The task here is to find the isotropic strain at which the pressure of Ta (bcc) comes to -4 GPa, within 1 GPa. We answer it by calculation with r2SCAN in the unnamed plane-wave code. Only a discrete set of settings can be examined here, namely -2.56, -1.43, -1.22 and +0.66 %.

A first calculation at -1.43 % yields 9 GPa. The value so far is too high. Since compressing the lattice raises the pressure, the next setting lies on the side that corrects this, and it is -1.22 %. It gives 8 GPa. By a linear estimate from the two latest runs the target lies at about +1.30 %, so the next run is made at +0.66 %, the nearest setting available. It gives -4 GPa. This lies within the tolerance of the target, so the search ends after three runs.